Target: band gap of PtSe2 (CdI2 type) equal to 0.83 eV, tolerance 0.06 eV. Variable: share of Se replaced by S. Method: HSE06+D3(BJ). Program: VASP. Prior to these calculations, all structures were relaxed with r2SCAN+D3(BJ). Runs are available only at the following settings: 0, 50, 75 and 100 %.

The first run is made at 100 % and gives 1.13 eV. First run: boundary setting, value too high. Consequently only one direction is open. The next run, with 50 %, returns 0.43 eV. The last two results, joined by a straight line, put the target near 79 %. The run is made at 75 %, the closest available setting, and gives 0.83 eV. The search is terminated: the tolerance is satisfied after three runs.